Which of 15 crystals of space group I4mm has a formation energy of -1.638 eV/atom, within 0.060 eV/atom? This was determined by calculating the formation energy of one candidate at a time in UPET 0.3.1 with PET-OMAD-S.

Values of mean nearest-neighbour distance known from earlier calculations are listed below for each candidate:

```
candidate    mean nearest-neighbour distance (Å)
ZrIrSi3                                     2.43
AlCu2Ag2                                    2.57
Pd2Pt2SiGe3                                 2.50
LaIrSi3                                     2.52
VW3Si7Ge                                    2.56
HgSnPbS3                                    2.66
YAlInAs3                                    2.69
ZrTiVN3                                     2.05
CdSnPbSe3                                   2.81
Pt6SbAs                                     2.70
TaNbVC3                                     2.12
MgCdSn2PbS5                                 2.65
ZrTi3Ge2                                    2.67
ZnSnPb3S5                                   2.59
Hf2TiNb2N5                                  2.16
```

The choice was guided by a trend seen in earlier results for crystals of space group I4mm: a larger mean nearest-neighbour distance mostly comes with a higher formation energy.

1. For VW3Si7Ge, taken as the first candidate, -0.415 eV/atom is obtained.
2. As the result is above the target, TaNbVC3 was chosen next for its smaller mean nearest-neighbour distance (2.12 Å). This gives -0.576 eV/atom.
3. The value is too high. A candidate with a smaller mean nearest-neighbour distance, ZrTiVN3 at 2.05 Å, was calculated next and yields -1.625 eV/atom.

This crystal meets the tolerance and is the one that was looked for.